A crystal with a minimum direct gap of 2.784 eV, within 0.100 eV, was sought among 10 crystals of space group C2. The minimum direct gap was calculated for one candidate after another with r2SCAN in VASP.

For each candidate the mean nearest-neighbour distance was known beforehand from earlier calculations, as shown in the following table.

| candidate | mean nearest-neighbour distance (Å) |
|---|---|
| Sc2In2N3F3 | 2.09 |
| Na2TaNbO6 | 2.04 |
| Al8Ga2Sb5AsP4 | 2.48 |
| Al3GaRu2 | 2.56 |
| SiS2 | 2.13 |
| Sn2TeS3 | 2.47 |
| TaNbAl2O8 | 1.84 |
| CdGe2SnO7 | 1.82 |
| MgCu2GeSe2S2 | 2.32 |
| YScSi2O7 | 1.73 |

The candidates were chosen with the help of earlier results for crystals of space group C2, in which a larger mean nearest-neighbour distance mostly goes together with a smaller minimum direct gap.

The first calculation was done for Na2TaNbO6 and gave a minimum direct gap of 4.440 eV. To bring the result down, MgCu2GeSe2S2 was taken next, as its mean nearest-neighbour distance of 2.32 Å is larger. It gave 0.803 eV. By a linear estimate through the last two results, the target lies at a mean nearest-neighbour distance of about 2.17 Å. Among the remaining candidates, SiS2 is closest, at 2.13 Å, and gave 2.840 eV. This crystal is therefore the one that was looked for, and the search was ended there.